# Density of K2PtC2 (P-3m1) as a function of biaxial strain in the (11-20) plane

This search uses PBEsol in SIESTA 5.4.2 to find out at which biaxial strain in the (11-20) plane the density of K2PtC2 (P-3m1) comes to 3.97 g/cm³, within 0.01 g/cm³. Runs can be done only at 0, +1.5, +3 and +4.5 %, and at no other settings.

The search opens with a run at 0 %. The result is 4.19 g/cm³. The current value is too high. It is known that stretching a crystal usually lowers its density, so +3 % is the sensible next setting. It gives 4.04 g/cm³. The last two runs, joined by a straight line, suggest about +4.4 %. At +4.5 %, the nearest setting on offer, the result is 3.97 g/cm³. This is close enough to 3.97 g/cm³, and the search ends.